Out of 9 crystals that contain titanium, one is sought whose shear modulus equals 23.4 GPa within 4.0 GPa. The shear modulus is computed candidate by candidate with PET-OMat-S in UPET 0.3.1. Earlier calculations give the formation energy of each candidate. The values are listed below.

```
candidate   structure  formation energy (eV/atom)
Ti4P2IBr        P-6m2                     -0.7772
Ti2NiRuSi2       R-3m                     -0.3656
Ti2MnFe        P4/mmm                     -0.3681
Ti2Ni2SiSn     Pmn2_1                     -0.5578
TiNb3N4         P-6m2                     -1.2470
TiAlPt2        P4/mmm                     -0.9628
ZrTi2N3          Cmcm                     -1.7392
Li2TiAu        P4/mmm                     -0.0444
TiCrN2         P4/mmm                     -1.1020
```

In crystals that contain titanium, the shear modulus and the formation energy have mostly varied in opposite directions in earlier results. The search relies on this tendency when choosing candidates.

First, TiAlPt2 is examined. Its shear modulus is 62.0 GPa.

The value exceeds the target, so the search moves to a higher formation energy. The next candidate, Ti2Ni2SiSn, has -0.5578 eV/atom. It yields 53.7 GPa.

Since the result is too high, a candidate with a higher formation energy is chosen. Ti2NiRuSi2 has a formation energy of -0.3656 eV/atom and gives 42.1 GPa.

Drawing a straight line through the two latest results gives a formation energy of roughly -0.0558 eV/atom. Among those left, Li2TiAu lies nearest, at -0.0444 eV/atom. It yields 21.4 GPa.

It meets the target of 23.4 GPa within the tolerance. The search ends after four runs.